# Finding the strain along [100] under uniaxial stress at which ZrNbN2 (P4/mmm) reaches a chosen transverse strain

For ZrNbN2 (P4/mmm), we look for the strain along [100] under uniaxial stress that brings the transverse strain to 0.249 %, allowing a tolerance of 0.050 %. Each run is a calculation with PBE in VASP 6.6.1. The calculations are limited to a fixed set of settings, namely -1.5, -0.75, +0.75 and +1.5 %, and no values in between are available.

At −1.5 %, the starting point, the result is 0.463 %. The value so far is too high. Since a crystal that is stretched in one direction usually shrinks across it, the next setting should lie on the side this indicates, and so we take +0.75 %, which gives −0.228 %. From a linear estimate based on the last two runs, the target should lie near −0.80 %. The run at −0.75 %, as close as the settings allow, gives 0.229 %. This result is within the tolerance, so the search is finished.